The question here is which biaxial strain in the (11-20) plane gives Al4GaAs5 (R3m) a strain normal to the plane of −0.313 %, within 0.060 %. We calculate the strain normal to the plane with PBEsol, using VASP. Our runs are limited to the settings -1, -0.5, +0.5 and +1 %.

The first run, at +1 %, gives −0.588 %. The current value is too low, and a crystal that is stretched in a plane usually gets thinner across it. The next setting is therefore +0.5 %. It returns −0.300 %. The search stops here, with two runs in total, because this value matches −0.313 % closely enough.